# Which of the crystals of the CdI2 type reaches the wanted degree of spin polarisation near the Fermi level

The question here is which of 12 crystals of the CdI2 type has a degree of spin polarisation near the Fermi level of 17.9 %, within 3.0 %. The degree of spin polarisation near the Fermi level is calculated for one candidate at a time with PBEsol in GPAW.

Earlier calculations already provide the volume per atom for every candidate, and these values are collected in the following table.

\begin{tabular}{lr}
\hline
candidate & volume per atom (Å³) \\
\hline
Co2Pt & 12.347 \\
CoRu2 & 12.467 \\
CoIr2 & 13.006 \\
CoCu2 & 11.070 \\
CoNi2 & 10.451 \\
Co2Pd & 12.082 \\
Co2Ni & 10.473 \\
Co2Cu & 10.804 \\
Co2Rh & 11.823 \\
VTe2 & 23.560 \\
FeMo2 & 14.068 \\
Ni2Rh & 11.772 \\
\hline
\end{tabular}

The choice is guided by earlier results for crystals of the CdI2 type, where the degree of spin polarisation near the Fermi level is mostly lower when the volume per atom is larger.

1. The first calculation, for Co2Cu, yields 56.7 %.
2. Since the result lies above the target, a crystal with a larger volume per atom is taken next: FeMo2, at 14.068 Å³, which gives 19.7 %.

This crystal satisfies the target within the tolerance, which ends the search after two runs.